The aim is to find the biaxial strain in the (0001) plane at which the density of states near the Fermi level of ScNbSe4 (P-6m2) reaches 1.107 states/eV per atom, within 0.010 states/eV per atom. Calculations with LDA in SIESTA answer this. Structural relaxation preceded these calculations and was done with PBE+D3(BJ). The available runs cover the settings -2.4, -1.2, 0, +1.2 and +2.4 %. No other setting can be run.

At 0 %, the result is 1.043 states/eV per atom. Since the value is too low and one run gives no direction, the next run is at +2.4 %. It yields 1.174 states/eV per atom.

Following a straight line through the two latest results, the target should lie near +1.2 %. The run is made at +1.2 % and yields 1.104 states/eV per atom. This result lies within the tolerance, so the search ends here.

All runs are collected in the following table. They appear in the order in which they were carried out.

| strain (%) | DOS within 0.2 eV of the Fermi level (states/eV per atom) |
|---|---|
| 0 | 1.043 |
| 2.4 | 1.174 |
| 1.2 | 1.104 |